This search went through 9 crystals of four elements to find one with a transverse speed of sound of 1.652 km/s, within 0.090 km/s, with the transverse speed of sound obtained for each candidate in turn from PET-MAD-S 1.6 calculations in UPET 0.3.1.

The table below gives the mean nearest-neighbour distance for each candidate, taken from calculations made earlier.

```
candidate    structure  mean nearest-neighbour distance (Å)
CaCuAuSn2         P2/m                               2.7620
Sc2AlInN4         Pmmm                               2.1575
In4B2As3P3          Cm                               2.2169
Ca12AsP3N4          Pm                               2.5080
AlGa3SbAs3        Pmm2                               2.4820
La3Ga2InPt3       Amm2                               2.8424
Al3GaSbAs3          Pm                               2.4875
LuAgSb4O12         P-1                               1.9728
Zr4AlSiN2        P-6m2                               2.4299
```

Among crystals of four elements, earlier results indicated that the transverse speed of sound was mostly lower where the mean nearest-neighbour distance was larger. The search was guided by this.

The first candidate was Sc2AlInN4, whose transverse speed of sound came out at 5.226 km/s.

With the result too high, we chose La3Ga2InPt3, whose mean nearest-neighbour distance of 2.8424 Å was larger. Its calculation gave 1.710 km/s.

This crystal met the requirement, and no further candidates were checked.